At which strain along a shortest lattice vector under uniaxial stress does the electron affinity of Hg6Si2O7 (single layer) come to 3.682 eV, within 0.005 eV? We answer this with PBE calculations in VASP. Runs are available at -2.4, -1.2, 0, +1.2 and +2.4 % and at no other setting.

The first run, at −2.4 %, gives 3.572 eV. With the first run at an end setting already too low, the search continues in the one direction left open. It tries −1.2 % and obtains 3.584 eV. Still short of the target, we push on in the same direction to +1.2 %, which gives 3.643 eV. A straight line through the two latest points meets the target near +2.8 %. At +2.4 %, the closest available setting, we obtain 3.680 eV. This falls inside the tolerance, and no further run is needed.